Searching among films that contain copper for a chosen net spin moment per atom

The target is a net spin moment per atom of 0.23 μB, with a tolerance of 0.02 μB, and the candidates are 11 films that contain copper. Their net spin moment per atom is calculated one by one with r2SCAN in the unnamed code.

Earlier calculations give the mean nearest-neighbour distance for each candidate, as shown in the following table.

| candidate | crystal structure | film | mean nearest-neighbour distance (Å) |
|---|---|---|---|
| LiCu2F5(001) | Cmcm | 4.9 Å | 1.870 |
| ZrTiCu(001) | – | 11 Å, Ti at the surface | 2.700 |
| Ni2Cu5(110) | – | 9 Å, Ni at the surface | 2.425 |
| CoCuSn4(101) | P4/mmm | 3.6 Å | 2.693 |
| Sr2CoCu2S2O2(100) | I4/mmm | 3.8 Å | 2.210 |
| Ni2Cu7(10-10) | P-31m | 3.7 Å | 2.389 |
| CuWO4(001) | P2/c | 5.0 Å | 1.794 |
| Cr2CuAg3O4(10-10) | – | 10 Å, Cu at the surface | 2.013 |
| MnInCu4(10-10) | P6_3mc | 4.2 Å | 2.520 |
| Nb2Cu3O8(010) | P-1 | 4.8 Å | 1.859 |
| Ba2CuP2O8(001) | C2/m | 19.8 Å | 1.735 |

For films that contain copper, it is known from earlier results that the mean nearest-neighbour distance and the net spin moment per atom mostly rise together: those with a larger mean nearest-neighbour distance tend to have a larger net spin moment per atom. This served as a guide in choosing.

1. The first candidate is Sr2CoCu2S2O2(100), and its net spin moment per atom comes out as 0.31 μB.
2. This is too high, so a crystal with a smaller mean nearest-neighbour distance is tried next: Cr2CuAg3O4(10-10), whose mean nearest-neighbour distance is 2.013 Å. It gives 0.56 μB.
3. For Cr2CuAg3O4(10-10), the value moved away from the target rather than towards it. The mean nearest-neighbour distance therefore does not determine the outcome on its own, and the search goes on. Since the result lies above the target, the next candidate should have a smaller mean nearest-neighbour distance. This is Ba2CuP2O8(001), with 1.735 Å, and its calculation gives 0.08 μB.
4. A straight line through the last two results puts the target at a mean nearest-neighbour distance of about 1.822 Å. Of the remaining candidates, CuWO4(001) comes nearest, with 1.794 Å, and it gives 0.17 μB.
5. The last two results define a straight line that reaches the target at a mean nearest-neighbour distance of about 1.833 Å. Of the candidates not yet calculated, Nb2Cu3O8(010) (1.859 Å) is closest, and its result is 0.23 μB.

With this result the search is complete: this crystal is the one that was looked for, and it took five runs to find it.